The strain normal to the plane of ZnCdSeS (P3m1) should come to -0.311 %, within 0.070 %. The biaxial strain in the (0001) plane that achieves this is sought with PBE in VASP. At -1, -0.5, +0.5 and +1 % a run is possible, and at no other setting.

At -1 %, the first result is 0.701 %. So far the result is too high, and a crystal that is stretched in a plane usually gets thinner across it. That points to -0.5 %, which gives 0.351 %. A straight line through the last two runs reaches the target near +0.45 %. The nearest available setting is +0.5 %, which gives -0.350 %. This lies within the tolerance. Done in three runs.